This search looks for the biaxial strain in the (001) plane at which the mean nearest-neighbour distance of CuS (P4_2/mmc) comes to 2.293 Å, within 0.001 Å, using PET-MAD-S 1.6 in UPET 0.3.1. The available runs cover 0, +1, +2 and +3 % and no other settings.

A first run at 0 % returns 2.280 Å. The value so far is too low. Since stretching a crystal usually moves its atoms apart, the search moves to +1 %, which gives 2.286 Å. A straight line through the last two runs reaches the target at about +2.2 %. The nearest available setting is +2 %, which gives 2.293 Å. This value falls within the tolerance, and the search concludes.